Crystals that contain magnesium: selecting by volume per atom

The task is to find, among 10 crystals that contain magnesium, one with a volume per atom of 15.874 Å³, within 0.600 Å³. Candidates are calculated one by one with r2SCAN+D4 in the unnamed code. Known beforehand: the mean atomic mass of every candidate.

```
candidate   structure  mean atomic mass (u)
Mg3Cd3As4       P-43m                  71.0
MgS2             R-3m                  29.5
MgSbSe3           R-3                  76.6
Mg5ZnSe6           R3                  55.1
Mg5CdSe6         P3m1                  59.0
MgZnCd2Te4         Pm                 103.1
MgAg2SiS4      Pmn2_1                  49.5
MgZnF4         I4_1md                  27.6
Ca2MgN2            Cc                  26.5
MgAl2O4          Imma                  20.3
```

Among crystals that contain magnesium, earlier results link the two properties. When the mean atomic mass is higher, the volume per atom is mostly larger. The choice follows this.

1. For Mg3Cd3As4, the first candidate, the calculation gives 24.118 Å³.
2. The result is above the target. So the next pick is MgAg2SiS4, with a lower mean atomic mass of 49.5 u. It gives 21.347 Å³.
3. Since the result is too high, the next candidate has a lower mean atomic mass. This is MgS2, with 29.5 u. Its result: 20.267 Å³.
4. The last result is too high. So a crystal with a lower mean atomic mass is next: Ca2MgN2, with 26.5 u. It gives 15.979 Å³.

This is the crystal that was sought.